From a set of 9 crystals of space group Cm that contain phosphorus, a crystal with a band gap of 0.78 eV (tolerance 0.04 eV) is sought. The calculations are carried out with HSE06@PBE in GPAW 26.7.0, for one candidate at a time. All structures used here were previously relaxed with r2SCAN. The table below gives the known mean atomic mass for every candidate.

```
candidate      mean atomic mass (u)
Al4In2As3P3                    54.6
Al2Ga4SbAs3P2                  61.8
AlIn4As4P                      81.7
AlGa3As2P2                     56.0
Al4AsP3                        34.5
Al3AsP2                        36.3
Al8In2Sb5P5                    60.5
B3AsP2                         28.2
Ga3AsP2                        57.7
```

Among crystals of space group Cm that contain phosphorus, earlier results indicate that a higher mean atomic mass mostly goes with a smaller band gap. The choice of candidates follows this trend. B3AsP2 is taken as the starting candidate, and its band gap is found to be 1.75 eV. With the value too high, AlGa3As2P2 is chosen next for its higher mean atomic mass of 56.0 u. The calculation returns 2.02 eV. The calculation for AlGa3As2P2 does not follow the rule of thumb, as the result moves away from the target. Other factors besides the mean atomic mass therefore play a part, and further candidates are examined. With the value too high, AlIn4As4P is chosen next for its higher mean atomic mass of 81.7 u. The calculation returns 0.78 eV. With this result inside the tolerance, the crystal sought has been found after three runs.